The task is to find the biaxial strain in the (001) plane at which SiO2 (rutile) has a band gap of 5.05 eV, within 0.02 eV. The calculations use AM05 in ABINIT 10.8.3. All calculations start from structures relaxed with PBEsol. The available settings are limited to 0, +0.75, +1.5 and +2.25 %.

The search starts at 0 %. The result is 5.37 eV. The first run used an end setting. Its result is too high. So the remaining candidates all lie on one side. The run at +0.75 % comes next. It yields 5.25 eV. Joined by a straight line, the last two runs reach the target at about +2.00 %. So the next run is at +2.25 %, the nearest setting available. It gives 5.04 eV. With 5.04 eV at +2.25 %, the target of 5.05 eV is met.